Calculations with PBE+D3(BJ) in VASP are made for one candidate after another, to find which of 8 crystals that contain gallium has a maximum zone-centre phonon frequency without LO shift of 306.0 cm⁻¹ within 5.0 cm⁻¹. Values of bulk modulus from prior calculations are available for all candidates:

```
candidate         bulk modulus (GPa)
Ga4TeSeS2 (P3m1)                31.9
GaBSbN (P-6m2)                  64.7
Ga2PBr (R3m)                    26.5
Ga4Se3S (P3m1)                  32.0
GaInSe2 (P-3m1)                 28.1
GaSe (P6_3/mmc)                 31.1
Ga4TeSe2S (P3m1)                30.8
GaIn3Te4 (P3m1)                 24.3
```

For crystals that contain gallium, previous results indicate that the maximum zone-centre phonon frequency without LO shift is mostly higher where the bulk modulus is higher. Candidates are chosen accordingly.

The first candidate is Ga4Se3S, whose maximum zone-centre phonon frequency without LO shift comes out as 324.7 cm⁻¹. Since the result is too high, GaSe is chosen next for its lower bulk modulus of 31.1 GPa. The result is 303.7 cm⁻¹. This lies within the tolerance of the target, and the crystal is the one looked for. The search ends after two runs.